## Selection of a crystal with a given effective hole mass from crystals of space group I-4

An effective hole mass of 0.572 mₑ, within 0.100 mₑ, is looked for among 12 crystals of space group I-4. Candidates are calculated singly with PBE in Quantum ESPRESSO 7.5. For reference, band gap is listed below for all candidates, taken from calculations made earlier.

```
candidate  band gap (eV)
Ga5As4P            0.425
MgZnCd2S4          1.735
Ti2VAlO8           1.534
CsLiTeO4           2.897
LiCdPO4            3.206
Sc2CdS4            2.363
BeCdSi2P4          1.364
Si5GeC4            0.893
Ti5SiN8            1.136
LuV2BiO8           2.418
Ga2CdSe4           1.334
Si9Pb              0.500
```

Earlier results for crystals of space group I-4 show that those with a larger band gap mostly have a larger effective hole mass. This was used to guide the choice of candidates.

For CsLiTeO4, the first candidate, an effective hole mass of 2.896 mₑ is calculated. With the result above the target, Ti5SiN8 is calculated next, as its band gap of 1.136 eV is smaller. This yields 1.595 mₑ. The result is above the target. Ga5As4P, whose band gap is smaller (0.425 eV), is calculated next, and 0.071 mₑ is obtained. Following a straight line through the last two results, a band gap of about 0.659 eV should fit. Si9Pb, with 0.500 eV, is the nearest remaining and gives 0.200 mₑ. Since the value is too low, a larger band gap is looked for. Si5GeC4 (0.893 eV) is chosen and gives 0.637 mₑ. This crystal is therefore the one that was sought, and the search ends after five runs.